Which of 13 crystals that contain gallium has a band gap of 1.46 eV, within 0.10 eV? To answer this, PBEsol calculations in CP2K were run for one candidate at a time.

The table below records the mean nearest-neighbour distance of each candidate, taken from earlier calculations.

| candidate | structure | mean nearest-neighbour distance (Å) |
|---|---|---|
| Al5GaN6 | P3m1 | 1.904 |
| AlGa3Sb2N2 | Pmm2 | 2.161 |
| Ba2VGaO6 | Fm-3m | 2.103 |
| Ta3Ga | Cmmm | 2.762 |
| AlGa2AsP2 | I-4m2 | 2.394 |
| Al2GaInSe6 | P-3m1 | 2.539 |
| YAl2GaO6 | R3 | 1.935 |
| AlGa2InO6 | R3 | 1.943 |
| Ga2CoRu | P4/mmm | 2.513 |
| TaGaNi2 | Heusler | 2.559 |
| AlGa4P5 | Imm2 | 2.361 |
| Ga7Sb3As2P2 | P1 | 2.455 |
| HfZn2Ga | P4/mmm | 2.787 |

The choice of candidates followed a trend seen in earlier results for crystals that contain gallium: where the mean nearest-neighbour distance was larger, the band gap was mostly smaller. First, AlGa3Sb2N2 was calculated. Its band gap came out as 0.00 eV. Since the value fell short of the target, YAl2GaO6 was chosen for its smaller mean nearest-neighbour distance of 1.935 Å. Its result was 3.83 eV. A straight line through the two latest results set the target near a mean nearest-neighbour distance of 2.075 Å, so Ba2VGaO6, at 2.103 Å, was calculated next. It gave 1.49 eV. It matched 1.46 eV within the tolerance, which identified it as the crystal looked for. The search took three runs.